Screening crystals of two elements for a target density

The goal was to identify which of 9 crystals of two elements has a density of 10.83 g/cm³ to within 0.20 g/cm³. For this purpose, the density was calculated with r2SCAN in the unnamed plane-wave code, one candidate after another.

Each candidate's mean atomic mass was known beforehand and is given in the table below.

<table>
<tr><th>candidate</th><th>mean atomic mass (u)</th></tr>
<tr><td>SnSe2 (Fd-3m)</td><td>92</td></tr>
<tr><td>CuS (P6_3mc)</td><td>48</td></tr>
<tr><td>MoSe3 (ReO3 type)</td><td>83</td></tr>
<tr><td>HfTe (WC type)</td><td>153</td></tr>
<tr><td>Nb3Si (Pm-3n)</td><td>77</td></tr>
<tr><td>AlRh (P3m1)</td><td>65</td></tr>
<tr><td>TiAl (P4/nmm)</td><td>37</td></tr>
<tr><td>ZnAl (P4/mmm)</td><td>46</td></tr>
<tr><td>Au5Sn (F-43m)</td><td>184</td></tr>
</table>

Earlier results for crystals of two elements link a higher mean atomic mass to a higher density in most cases, and this tendency served as a guide in choosing among them. The initial calculation, for ZnAl, gives 4.86 g/cm³. This is below the target, so we turned to a crystal with a higher mean atomic mass, namely HfTe (153 u), which gives 10.84 g/cm³. The crystal thus meets the target of 10.83 g/cm³ within the tolerance and is the one the search was aimed at.